Goal of this search: a volume per atom of 12.870 Å³ for CoRu3Si4 (Pm), with a tolerance of 0.020 Å³. The setting varied is pressure. Calculations use PBE in VASP. The choice of settings is fixed. Calculations can be done at 0, 2, 4 and 6 GPa, and at no other values.

First try: 0 GPa. This gives 13.225 Å³. Our value is too high. Because pressure lowers the volume per atom, the search moves toward 4 GPa. That run gives 12.982 Å³. Draw a straight line through the last two results. It hits the target at about 5.8 GPa. We run the nearest setting, 6 GPa, and get 12.870 Å³. It meets the tolerance. In total the search took three runs.